Search for a given mean nearest-neighbour distance among crystals that contain boron

Among 14 crystals that contain boron, one with a mean nearest-neighbour distance of 2.5149 Å, within 0.0200 Å, was sought. Candidates were calculated one after another with LDA, using VASP 6.6.1. The candidates are listed below with their known mean atomic mass.

| candidate | mean atomic mass (u) |
|---|---|
| Sc2BC2 (I4/mmm) | 25 |
| B3SbAs2 (Imm2) | 51 |
| BP (wurtzite) | 21 |
| B2AsP (P-4m2) | 32 |
| MoB2 (P6/mmm) | 39 |
| AlB2 (P6/mmm) | 16 |
| BAs (NiAs type) | 43 |
| Al3BSb4 (R3m) | 72 |
| Ga4B2Sb3P3 (P1) | 63 |
| ScAl2BN4 (P3m1) | 21 |
| ScBN2 (Pna2_1) | 21 |
| BN (zinc blende) | 12 |
| AlBPN (P3m1) | 21 |
| AlB3As4 (P-43m) | 45 |

Earlier results for crystals that contain boron showed that those with a higher mean atomic mass mostly had a larger mean nearest-neighbour distance, and this guided the choice of candidates. The search began with AlB3As4, which gave 2.1434 Å. The result was too low, so a crystal with a higher mean atomic mass was taken next: Al3BSb4, whose mean atomic mass is 72 u. It gave 2.5051 Å. As this crystal met the target of 2.5149 Å, it was taken as the result of the search.